**Finding the share of Mo replaced by Ta that gives WMo3 (Immm) a wanted lattice parameter c**

At which share of Mo replaced by Ta does the lattice parameter c of WMo3 (Immm) reach 8.891 Å, within 0.003 Å? This is answered with PET-OMAD-S calculations in UPET. Possible runs are restricted to the settings 0, 3.7, 6.67 and 16.67 %.

Run 1 is at 0 %. It gives 8.868 Å. Next run: 3.7 %, which gives 8.881 Å. It was chosen because the first run used a setting at one end of the range and gave too low a value, so all remaining candidates lie on one side.

The linear estimate from the last two runs is about 6.5 %. The nearest setting that can be used is 6.67 %. It gives 8.893 Å. The result falls within the tolerance. No further runs are needed.